The question is which of 16 crystals that contain fluorine has a band gap of 5.1 eV, to within 0.3 eV. We answer it with LDA calculations in Elk, one candidate at a time. We use crystal structures that were previously relaxed with PBEsol. The following table gives the mean atomic mass of each candidate, available before the search.

\begin{tabular}{lr}
\hline
candidate & mean atomic mass (u) \\
\hline
SrHF (half-Heusler) & 35.9 \\
CsCaF3 (cubic perovskite) & 46.0 \\
LiHF2 (R-3m) & 11.5 \\
HfNF (half-Heusler) & 70.5 \\
SnNF (half-Heusler) & 50.6 \\
LaOF (R-3m) & 58.0 \\
ScOF (R-3m) & 26.7 \\
AlF3 (ReO3 type) & 21.0 \\
LuOF (R-3m) & 70.0 \\
AgF (rock salt) & 63.4 \\
YOF (R-3m) & 41.3 \\
HgF2 (fluorite) & 79.5 \\
Li2ZrF6 (P-31m) & 24.3 \\
CsCdF3 (cubic perovskite) & 60.5 \\
PbClF (P4/nmm) & 87.2 \\
BaLiF3 (cubic perovskite) & 40.3 \\
\hline
\end{tabular}

Earlier results for crystals that contain fluorine show that those with a higher mean atomic mass mostly have a smaller band gap, and this trend guides the choice among the candidates. Starting with HgF2, we find a band gap of 0.7 eV. To bring the value up, we select BaLiF3, whose mean atomic mass of 40.3 u is lower, and obtain 6.6 eV. The straight line through the last two results meets the target at a mean atomic mass of about 50.3 u, so SnNF, with 50.6 u, comes next. It gives 0.3 eV. A linear estimate from the last two points suggests a mean atomic mass near 42.8 u. The closest remaining candidate is YOF, at 41.3 u, giving 4.9 eV. With this result, the search finds the crystal that matches the target of 5.1 eV.